# Choice of a crystal with a prescribed maximum zone-centre phonon frequency without LO shift from crystals of space group P3m1

This section looks among 14 crystals of space group P3m1 for one whose maximum zone-centre phonon frequency without LO shift lies within 40.0 cm⁻¹ of 813.1 cm⁻¹. Each candidate was calculated in turn with PET-MAD-S 1.6 in UPET 0.3.1.

For each candidate, the volume per atom was already available from earlier calculations. These values are as follows.

| candidate | volume per atom (Å³) |
|---|---|
| CuAgB2H8 | 9.4 |
| CsKHfF6 | 17.7 |
| Zn3HgTe2S2 | 25.6 |
| Ta5Ge3PbC3 | 18.0 |
| ZnCdHgSe3 | 27.0 |
| Zn3Cd3Te5Se | 30.8 |
| Sc4AlBN6 | 12.5 |
| AlSb2AsP2 | 30.3 |
| InCu2Ag | 15.4 |
| NaAgBr2 | 25.2 |
| Mg3Zn3Te5Se | 30.0 |
| Ta2WCN2 | 10.7 |
| HfTa2SiC4 | 13.6 |
| LiGaS2 | 20.0 |

In earlier results for crystals of space group P3m1, those with a larger volume per atom mostly had a lower maximum zone-centre phonon frequency without LO shift. I relied on this when choosing the next candidate. A first calculation for Mg3Zn3Te5Se gave 308.8 cm⁻¹. The value was too low. Zn3HgTe2S2 has a smaller volume per atom (25.6 Å³) and gave 316.7 cm⁻¹. This is too low, so I turned to a crystal with a smaller volume per atom: LiGaS2, whose volume per atom is 20.0 Å³. It gave 458.0 cm⁻¹. To bring the value up, I chose InCu2Ag, whose volume per atom is smaller at 15.4 Å³. Its result was 184.0 cm⁻¹. Against expectation, InCu2Ag moved the value away from the target, and the volume per atom is therefore not the whole story. As the result was below the target, the next candidate needed a smaller volume per atom. CuAgB2H8, with 9.4 Å³, gave 2474.9 cm⁻¹. A straight line through the last two results put the target at a volume per atom of about 13.8 Å³. Of the remaining candidates, HfTa2SiC4 came nearest (13.6 Å³) and gave 798.2 cm⁻¹. Its value matches the target of 813.1 cm⁻¹ within the tolerance, so this is the crystal I was looking for.